For CsKPdBr4 (Pmmm), which shear strain between [100] and [010] gives a mean nearest-neighbour distance of 2.7873 Å? Within 0.0010 Å is close enough. Calculations with PBE in the unnamed plane-wave code will tell. Only a fixed set of settings is allowed: 0, +2.25, +4.5 and +6.75 %.

We start at 0 %. The result is 2.8023 Å. The first setting was the outermost one available. Its value was too high. So the remaining choices all lie on one side. We try +2.25 % next and obtain 2.7945 Å. From the last two runs, a linear estimate gives roughly +4.3 %. The closest setting we can use is +4.5 %. There the value is 2.7866 Å. This is within the tolerance, so the search ends.

Here are all the runs from this section, listed in the order they were made.

```
strain (%)  mean nearest-neighbour distance (Å)
0                                        2.8023
2.25                                     2.7945
4.5                                      2.7866
```